The question is which of 10 crystals that contain selenium reaches a band gap of 2.14 eV within 0.06 eV. Each candidate gets its own HSE06@PBE calculation in GPAW. The crystal structures were relaxed beforehand with LDA, not with the method used here. Each candidate is listed with its mean atomic mass, known beforehand.

```
candidate      structure  mean atomic mass (u)
Zn4CdTe3Se2           Cm                 91.47
Rb5SeCl3           P-62m                 68.07
Ga2Se3                Cc                 75.27
Cd6SeS5             P3m1                 76.14
ZnSe         zinc blende                 72.18
SrAu2Se4          I4_1/a                113.92
Y4Te4SeS            Imm2                 97.71
MgZnCd4Se6            Pm                 84.43
Zn8SeS7             P3m1                 51.65
Ge3TeSeS            P3m1                 76.09
```

The choice is guided by earlier results for crystals that contain selenium, where a higher mean atomic mass has mostly come with a smaller band gap. My first calculation is for ZnSe. The result is 2.52 eV. That is too high, so I take a crystal with a higher mean atomic mass: Cd6SeS5, with 76.14 u. It gives 1.71 eV. The last two results define a straight line that reaches the target at a mean atomic mass of about 74.04 u. Of the candidates not yet calculated, Ga2Se3 (75.27 u) is closest, and its result is 1.98 eV. This entry ends the search. Judging by the computed values and the rule I followed, the target crystal would need a mean atomic mass from 72.18 u to 75.27 u. I could not find an untried candidate within those bounds. Of all results, Ga2Se3's 1.98 eV was the closest.